Finding the number of layers at which WS2 (R3m) reaches a target band gap

At which number of layers does the band gap of WS2 (R3m) reach 0.9 eV, within 0.1 eV? We answer this with LDA calculations in PySCF 2.15.1. We did not relax the structures again. They had been relaxed with PBE+D3(BJ) before. Only a fixed set of settings can be used. These are 1, 2, 3 and 5 layers.

The first run, at 1 layer, gives 2.0 eV. We started at an extreme setting. The value there is too high. This leaves settings on one side only. Next comes 2 layers, with a result of 1.3 eV. We moved the right way but not far enough. At 5 layers we get 0.9 eV. It is within the tolerance. So three runs were enough to reach the target.